## Finding the biaxial strain in the (100) plane at which VWGe4 (C2/m) reaches a given density

The task is to find the biaxial strain in the (100) plane at which VWGe4 (C2/m) has a density of 9.98 g/cm³, within 0.02 g/cm³. For this, calculations are made with r2SCAN in VASP 6.6.1. The choice of settings is limited, since a run can be set up only at -2.4, -1.6, -0.8 and 0 %.

To begin with, a calculation is made at 0 %. It gives 9.85 g/cm³. The result obtained so far is too low. This can be corrected by using the fact that stretching a crystal usually lowers its density. On that basis -1.6 % is chosen, giving 10.09 g/cm³. The next setting is found with a straight line through the last two runs, which meets the target at about -0.87 %. At -0.8 %, the nearest setting available, a value of 9.97 g/cm³ is obtained. The required accuracy has been reached, and the search is finished with three runs.